A target elastic constant C12 among crystals of space group R3m

The task: find one of 14 crystals of space group R3m whose elastic constant C12 is 59.53 GPa, within 3.00 GPa. We calculate candidates one by one with PET-OMat-S in UPET. Earlier work gives us the volume per atom for all candidates. The table collects them.

```
candidate   volume per atom (Å³)
ZnPb3Se3S                 32.788
In4SbAsP2                 29.629
AlGa4P5                   20.866
VGe2B                     14.194
MgGeSeS                   20.780
CrCdTe2                   33.169
Al4SbAsP2                 23.616
Hf2CoNiSi2                16.059
Ga4SbAsP2                 23.771
Ga2In2AsN3                16.648
NaTiBrN                   16.624
Y2Pd2SiTe                 22.885
InAuSb2                   32.947
Sc2AlGa2N5                10.221
```

Earlier data on crystals of space group R3m show a trend. Those with a larger volume per atom mostly have a lower elastic constant C12. We let this trend guide the search.

1. Candidate one is Hf2CoNiSi2. The calculation gives 101.00 GPa.
2. This is too high. So we pick a crystal with a larger volume per atom: Ga4SbAsP2, with 23.771 Å³. It gives 32.66 GPa.
3. Fit a straight line to the last two results. The target sits at a volume per atom of about 20.739 Å³. MgGeSeS, with 20.780 Å³, is the best match left and yields 38.45 GPa.
4. This is too low. So we pick a crystal with a smaller volume per atom: NaTiBrN, with 16.624 Å³. It gives 57.65 GPa.

This is within the tolerance of the target, and the search stops after four runs.